Finding a target density among crystals that contain hafnium

Using SevenNet-0 in SevenNet 0.13.0, we calculate the density of 12 crystals that contain hafnium one by one until one reaches 9.1 g/cm³, within 0.2 g/cm³.

The mean atomic mass of each candidate is already known and is listed in the table below.

```
candidate    structure  mean atomic mass (u)
Ba4HfSn3O12      Im-3m                 63.80
HfMoCN             R3m                 75.11
SrHf2PbO6         Amm2                 74.78
HfTa2Nb2N5        I4mm                 79.62
Hf5Ga3        P6_3/mcm                137.70
Hf2Nb2C3        I4/mmm                 82.69
ZrHf2NbO8          R3m                 55.76
ErZrHf2           Pmm2                153.87
ZrHf3N2           Amm2                109.12
HfNbPb2O6         Pmm2                 78.18
BaSc2HfO6        I-42m                 50.17
Hf2NbCN2         P-3m1                 81.65
```

Within crystals that contain hafnium, the density has mostly been higher where the mean atomic mass is higher, according to earlier results. This rule, limited to crystals that contain hafnium, steers the choice of candidates.

For ErZrHf2, the first candidate, the calculated density is 10.5 g/cm³.

Since the result lies above the target, we turn to a crystal with a lower mean atomic mass. This is ZrHf3N2, at 109.12 u, and it gives 11.5 g/cm³.

The result for ZrHf3N2 moved away from the target, against the rule of thumb, so the mean atomic mass is not all that counts. The search continues. Since the result lies above the target, we turn to a crystal with a lower mean atomic mass. This is SrHf2PbO6, at 74.78 u, and it gives 8.8 g/cm³.

Joining the last two results by a straight line, the target falls at a mean atomic mass of roughly 78.60 u. Among those left, HfNbPb2O6 with 78.18 u is nearest, and its result is 9.1 g/cm³.

This crystal meets the target of 9.1 g/cm³, and the search stops after four runs.